Among 12 films that contain gallium, we look for one whose ionisation energy lies within 0.08 eV of 6.90 eV. The calculations use the unnamed code at the r2SCAN level, one candidate at a time. Values of band gap from earlier calculations are available for all candidates:

| candidate | crystal structure | film | band gap (eV) |
|---|---|---|---|
| Ga2InAsP2(010) | Imm2 | 18.0 Å | 0.9 |
| Al3GaO6(11-20) | R-3 | 4.9 Å | 4.1 |
| GaInS3(11-20) | R3c | 12.7 Å | 1.8 |
| GaAlAs2(100) | Pmn2_1 | 6.1 Å | 0.6 |
| Ga2In3As5(100) | Imm2 | 4.2 Å | 1.8 |
| Al2GaIn2As5(11-20) | R3m | 4.1 Å | 2.0 |
| AlGaInAs3(10-10) | P6_3mc | 7.1 Å | 1.3 |
| Ga2GeTe(110) | I-42d | 12.6 Å | 0.8 |
| Ga2InAs3(100) | I-4m2 | 10.4 Å | 1.1 |
| AlGaIn2Sb4(010) | Cm | 9.1 Å | 1.0 |
| Ga2O3(100) | Pbcn | 14.7 Å | 3.0 |
| AlGaIn2P4(010) | Cm | 10.0 Å | 1.4 |

In earlier results for films that contain gallium, crystals whose band gap is larger mostly have an ionisation energy that is higher as well. This trend steers the search. For the first candidate, Ga2InAsP2(010), the result is 5.24 eV. Too low. The next choice is Ga2O3(100), whose band gap of 3.0 eV is larger, and it yields 6.83 eV. At 6.83 eV, the value for Ga2O3(100) is within tolerance, completing the search after two runs.